We are looking among 9 crystals that contain oxygen for one with a Debye temperature of 227 K, give or take 9 K. Candidates are calculated one by one with MACE-MPA-0 in MACE. For each candidate, the volume per atom from earlier calculations is listed below.

| candidate | volume per atom (Å³) |
|---|---|
| BaSr2Ta3O9 (P4/mmm) | 13.626 |
| ScIn2Cu3O6 (C2/m) | 14.034 |
| RbLaRu2O6 (P4/mmm) | 12.895 |
| MgBi2O6 (Cmmm) | 13.589 |
| BaSrZr2O6 (Fm-3m) | 15.103 |
| NaNbO3 (cubic perovskite) | 12.881 |
| MgZn2HgO4 (Cm) | 13.672 |
| HfHgO3 (R32) | 15.474 |
| BaSrRu2O6 (Fm-3m) | 13.024 |

For crystals that contain oxygen, earlier results point to a trend: as the volume per atom goes up, the Debye temperature mostly goes down. So a larger volume per atom suggests a lower Debye temperature, and we pick accordingly. The first candidate is ScIn2Cu3O6, and its Debye temperature comes out at 344 K. Too high. Next is BaSrZr2O6, whose volume per atom is larger at 15.103 Å³, and it gives 530 K. The result for BaSrZr2O6 goes the opposite way from what the rule of thumb suggests. Clearly more than volume per atom is at play here. We keep going. Since the value is too high, we try HfHgO3, which has a larger volume per atom of 15.474 Å³. Result: 229 K. The search is done, since this crystal is the match. Total: three runs.